Finding the share of Cl replaced by Br at which KCl (rock salt) reaches a target lattice parameter a

At what share of Cl replaced by Br is the lattice parameter a of KCl (rock salt) equal to 6.322 Å, within 0.020 Å? We answer with PBEsol runs in the unnamed code. Only the settings 0, 25, 50, 75 and 100 % can be used for runs.

Start at 50 %: the result is 6.409 Å. This is too high, and one run cannot show which way to go, so a second run is made at 0 %. It gives 6.244 Å. By a straight line through the last two runs, the target lies at about 24 %. Running 25 %, the closest available, yields 6.330 Å. This is within the tolerance, and the search stops here, after three runs.